The target is a Grüneisen parameter of 1.257, within 0.030, and the candidates are 9 crystals of space group Immm. Calculations with PBEsol in Quantum ESPRESSO 7.5 are run for one of them at a time. Earlier calculations give the Debye temperature of each candidate, as listed below.

| candidate | elastic Debye temperature (K) |
|---|---|
| Si3GeO8 | 1013.45 |
| Ba5Se4S | 220.46 |
| SiSn3O8 | 560.80 |
| NaO | 450.31 |
| VPd2 | 410.19 |
| Ca5Se4S | 354.01 |
| Hf3SiO8 | 521.88 |
| NiCu2 | 421.39 |
| SiGe3O8 | 799.00 |

In earlier results for crystals of space group Immm, the Debye temperature and the Grüneisen parameter mostly move in opposite directions: a higher Debye temperature tends to come with a smaller Grüneisen parameter. This informs which candidate we take.

The search begins with NiCu2, whose Grüneisen parameter turns out to be 1.974. That is too high, so we turn to a crystal with a higher Debye temperature: SiGe3O8, whose Debye temperature is 799.00 K. It gives 1.245. This crystal satisfies the requirement, and we can stop after two runs.